## The biaxial strain in the (0001) plane that gives AuPd (R-3m) a chosen volume per atom

The question here is at which biaxial strain in the (0001) plane the volume per atom of AuPd (R-3m) reaches 15.80 Å³, within 0.01 Å³. It is answered with PBEsol calculations in VASP. Calculations for this entry are available only at -0.5, 0, +0.5 and +1 %.

The search begins at 0 %, where the result is 15.73 Å³. Given that stretching a crystal usually gives it more volume, a result that is too low calls for a move toward +1 %. The run there gives 15.88 Å³. A straight line through the last two runs reaches the target at about +0.47 %. The nearest available setting is +0.5 %, which gives 15.80 Å³. The answer is therefore +0.5 %, with a value of 15.80 Å³, reached in three runs.